**A target minimum direct gap among crystals that contain boron**

Using PBE in VASP 6.6.1, we work through 13 crystals that contain boron, one at a time, in search of a minimum direct gap of 1.99 eV within 0.10 eV. The calculations start from crystal structures relaxed with PBEsol.

We start from the known mean atomic mass of the candidates, listed below.

```
candidate   structure  mean atomic mass (u)
B4PN3              Cm                 14.53
AlInBN3          P2_1                 32.44
ScBN2             R3m                 20.95
Sc2In2BN5          Cm                 40.04
GaBP2             R3m                 35.62
GaIn2BN4           Pm                 45.78
AlBN2            P3m1                 16.45
LaSc3B4O12        R32                 25.45
ScB4N5            R3m                 15.82
AlBN2             R3m                 16.45
InBN2             R3m                 38.41
Al2GaBN4           Pm                 23.82
Sc2InBN4         R-3m                 33.95
```

The choice follows a trend from earlier results for crystals that contain boron: where the mean atomic mass is higher, the minimum direct gap is mostly smaller.

Our first calculation, for AlBN2 (R3m), gives a minimum direct gap of 3.94 eV. This is too high, so we turn to a crystal with a higher mean atomic mass: AlInBN3, with 32.44 u, which gives 2.59 eV. Drawing a straight line through the two latest results, we expect the target at a mean atomic mass of about 39.55 u. We take Sc2In2BN5, at 40.04 u the closest left, and obtain 0.79 eV. A straight line through the last two results crosses the target at a mean atomic mass near 34.97 u. We therefore calculate GaBP2, whose mean atomic mass of 35.62 u is closest, and get 1.24 eV. The value falls short of the target, so we move to Sc2InBN4, whose mean atomic mass of 33.95 u is lower. It gives 1.99 eV. This crystal meets the target of 1.99 eV, and the search stops.